Using VASP 6.6.1 with PBE+D3(BJ), we search for the biaxial strain in the (010) plane that brings the mean nearest-neighbour distance of NbW2MoS8 (Pmm2) to 2.424 Å within 0.001 Å. The accessible settings are restricted to 0, +1, +2 and +3 %.

A first calculation at 0 % yields 2.412 Å. The current value is too low, and stretching a crystal usually moves its atoms apart. The search therefore moves to +1 %, with 2.418 Å. From a straight line through the last two points, the target lies near +2.0 %. The run at +2 %, closest to it, yields 2.424 Å. With this result within tolerance, the search for 2.424 Å ends.

The table below lists every run in chronological order.

```json
[
  {"strain (%)": 0, "mean nearest-neighbour distance (Å)": 2.412},
  {"strain (%)": 1, "mean nearest-neighbour distance (Å)": 2.418},
  {"strain (%)": 2, "mean nearest-neighbour distance (Å)": 2.424}
]
```